## Finding the pressure that gives Te2C (Pbcn) a chosen lattice parameter b

For Te2C (Pbcn), I searched for the pressure that gives a lattice parameter b of 8.02 Å within 0.06 Å, using calculations with r2SCAN+D3(BJ) in the unnamed plane-wave code. I could only run the calculations at 0, 0.5, 1 and 2 GPa.

My first run, at 0 GPa, gave 8.37 Å. The value so far was too high. Since pressure usually shortens the lattice parameters, I moved to 1 GPa, which gave 8.04 Å. The result is within the tolerance, which ended the search after two runs.